The question is which of 8 crystals of space group R-3m that contain carbon reaches a Fermi velocity of 6.07 ×10⁵ m/s, within 0.08 ×10⁵ m/s. Each candidate is calculated in turn, with LDA in GPAW. These calculations start from structures relaxed with another method, r2SCAN. Each candidate's mean atomic mass is already available:

```
candidate  mean atomic mass (u)
LiMoC2                       32
TiNbC2                       41
TiMoC2                       42
TiVC2                        31
WMoC2                        76
HfTaC2                       96
TiCrC2                       31
VMoC2                        43
```

The choice uses a trend seen before in crystals of space group R-3m that contain carbon. Crystals of this kind with a higher mean atomic mass mostly have a higher Fermi velocity.

The search starts with VMoC2. Result: 5.08 ×10⁵ m/s. Too low. So the next candidate has a higher mean atomic mass. This is WMoC2, at 76 u. Result: 6.11 ×10⁵ m/s. The result is within the tolerance. This crystal is the answer. The search took two runs.